The question was at which biaxial strain in its plane the minimum direct gap of In2SeS (single layer) reaches 3.17 eV, within 0.03 eV. I answered it with GLLB-SC calculations in GPAW. All structures had been relaxed beforehand with PBEsol. The setup allows runs at -1.2, 0, +1.2 and +2.4 %, but not at any other setting.

At +2.4 %, the first result was 2.63 eV. Because the starting run was at the edge of the settings and fell short, the candidates narrowed to one side. Running +1.2 % gave 2.91 eV. A straight line through the last two runs reaches the target at about +0.1 %. The nearest setting available is 0 %, which gave 3.19 eV. Since that falls inside the tolerance, no further runs were needed. In total it took three runs.

In case it helps, the table below has each of these runs, in the order they were made.

| strain (%) | minimum direct gap (eV) |
|---|---|
| 2.4 | 2.63 |
| 1.2 | 2.91 |
| 0 | 3.19 |